# Selection among crystals that contain aluminium by shear modulus

Problem: which of 12 crystals that contain aluminium has a shear modulus of 81 GPa within 3 GPa? The shear modulus is calculated one candidate at a time with PBEsol in VASP.

Known formation energy of the candidates (earlier calculations):

| candidate | structure | formation energy (eV/atom) |
|---|---|---|
| Al6Sb3AsP2 | P31m | -0.247 |
| Sc4AlN5 | C2/m | -1.885 |
| Ti2TaAl5 | P4/mmm | -0.361 |
| AlIn2Sb3 | P3m1 | -0.073 |
| Al2SbAs | R3m | -0.234 |
| TiAlAu | half-Heusler | -0.463 |
| Al5InP6 | P31m | -0.508 |
| Al3PN2 | Imm2 | -1.014 |
| TiAlCo2 | P4/mmm | -0.573 |
| Na2AlGaO4 | C2/m | -2.266 |
| Al2PN | Pmn2_1 | -0.791 |
| AlN | P4_2/mnm | -1.482 |

The choice is guided by earlier results for crystals that contain aluminium, in which a higher formation energy was mostly accompanied by a lower shear modulus.

1. Calculation begins with AlIn2Sb3, which gives 23 GPa.
2. Since the value lies below the target, Al3PN2 is chosen for its lower formation energy of -1.014 eV/atom. It yields 79 GPa.

The tolerance is met, and this crystal is the one looked for. The search took two runs.